# Thickness of a film with (001) faces and the electron affinity of BaO (rock salt): locating a target value

Find the thickness of a film with (001) faces for which the electron affinity of BaO (rock salt) equals 1.497 eV, within 0.004 eV. The calculations use rev-vdW-DF2 and run in CP2K. The atomic positions and cells had already been relaxed with PBEsol. Only the following settings can be computed: 8.4, 11.2, 14 and 16.8 Å.

At 8.4 Å, the first calculation gives 1.597 eV. The first run used a setting at one end of the range, and its value is too high. Only settings on one side remain. The next run uses 14 Å. It gives 1.483 eV. The results at 8.4 Å and 14 Å lie on either side of the target. We try 11.2 Å, which lies between them. The result is 1.494 eV. The result lies within the tolerance. We are done after three runs.